The candidates are 15 crystals of the NiAs type. The goal is a maximum zone-centre phonon frequency without LO shift of 181 cm⁻¹, within 10 cm⁻¹. Each candidate is calculated separately with PBEsol in VASP 6.6.1. The following table lists the bulk modulus of each candidate. These values come from earlier calculations.

```
candidate  bulk modulus (GPa)
SrO                        90
ZnSe                       82
NiS                       160
CdSe                       71
MoP                       236
CoBi                      124
AlCu                      122
NbSe                      165
PtSn                      147
LaTe                       59
MnTe                       41
AlAg                      105
RhBi                      132
AuSn                       90
CdS                        82
```

The choice of candidates is guided by earlier results for crystals of the NiAs type. In these, the maximum zone-centre phonon frequency without LO shift is mostly higher when the bulk modulus is higher.

1. The first candidate is CdS. Its maximum zone-centre phonon frequency without LO shift comes out as 264 cm⁻¹.
2. The result lies above the target. The search moves to a lower bulk modulus. The next candidate is MnTe, with 41 GPa. It yields 176 cm⁻¹.

This is the crystal the search was looking for. It was found after two runs.